Which biaxial strain in the (001) plane gives SiGe2SnO8 (P1) the wanted volume per atom

The target is a volume per atom of 17.4 Å³ for SiGe2SnO8 (P1), within 0.1 Å³, and the setting to find is the biaxial strain in the (001) plane. The runs used MACE-MPA-0 in MACE 0.3.16. Settings other than -2.25, -1.5, -0.75 and 0 % cannot be run.

I started at 0 %, which gives 18.1 Å³. The value so far is too high. Since stretching a crystal usually gives it more volume, the next run was -0.75 %, which gave 17.9 Å³. Drawing a straight line through the last two results puts the target near -2.62 %. I ran the nearest setting, -2.25 %, and got 17.4 Å³. That is close enough to 17.4 Å³, so no further runs are needed.